The aim was a lattice parameter a of 3.5226 Å for CuH4C5SN3 (P2_1), within 0.0200 Å, by varying the pressure. Calculations used PBE+D3 in SIESTA. Only 0, 2, 4 and 6 GPa are available as settings for the runs.

The run at 0 GPa gives 3.7431 Å. It is known that pressure usually shortens the lattice parameters. The result so far was too high, so the next setting was 4 GPa. This gave 3.5099 Å. This lies within the tolerance, which ends the search after two runs. Interpolated between runs, 3.5226 Å is reached at about 3.78 GPa.